# Tuning the density of states near the Fermi level of ZrTi3N4 (C2/m) by share of Ti replaced by Hf

The aim is to find the share of Ti replaced by Hf that brings the density of states near the Fermi level of ZrTi3N4 (C2/m) to 0.380 states/eV per atom, to within 0.005 states/eV per atom. Calculations use PBEsol in FLEUR. We can run at 0, 33.3, 66.7 and 100 % only.

Starting at 0 %, the calculation yields 0.400 states/eV per atom. Starting from an extreme setting left just one direction open once the first value proved too high. Next in line is 66.7 %, which yields 0.357 states/eV per atom. From a straight line through the two latest results, the target should lie near 31 %. The closest setting, 33.3 %, gives 0.381 states/eV per atom. Since this falls within the tolerance, no further run is needed.